The question was at which pressure the mean nearest-neighbour distance of In3SbAsN (P3m1) would reach 2.471 Å, within 0.001 Å. Calculations with SevenNet-l3i5 in SevenNet were used to answer it. Calculations could be performed at 0, 0.5, 1 and 1.5 GPa, and at these settings alone.

A first run was made at 0 GPa. It gave 2.475 Å.

So far the result had been too high. It is known that pressure usually brings the atoms closer together. The search therefore moved to 0.5 GPa, and this gave 2.471 Å. It fell within the tolerance, so the search stopped at this point.